Sought: the strain along [100] under uniaxial stress at which Na2HgO2 (I4/mmm) has a volume per atom of 14.509 Å³, within 0.007 Å³. Calculations with PET-OMAD-S+D3(BJ) in UPET 0.3.1. Only the settings -1.5, -1, -0.5 and 0 % are available for runs.

At 0 % the value is 14.647 Å³. The result is too high, and stretching a crystal usually gives it more volume. The search therefore continues with -0.5 %, giving 14.600 Å³. A straight line through the last two results points to about -1.47 %. The nearest setting, -1.5 %, gives 14.509 Å³. That matches 14.509 Å³ within tolerance, and the search stops here, after three runs.